At which pressure does AlCu2Ir (R3m) have a mean nearest-neighbour distance of 2.4477 Å, to within 0.0020 Å? We address this with PET-OMAD-S calculations in UPET. The set of possible settings was limited to 0, 2.5, 5 and 7.5 GPa.

At 0 GPa, the calculation yields 2.4600 Å.

The value obtained so far is too high. Since pressure usually brings the atoms closer together, the search moves to 5 GPa. This run gives 2.4372 Å.

A linear estimate from the last two points puts the target near 2.7 GPa. We run at 2.5 GPa, the closest setting available. The result is 2.4482 Å.

This is close enough to the target value of 2.4477 Å. The search therefore ends.

The table below lists all runs described above, in the order in which they were made.

| pressure (GPa) | mean nearest-neighbour distance (Å) |
|---|---|
| 0 | 2.4600 |
| 5 | 2.4372 |
| 2.5 | 2.4482 |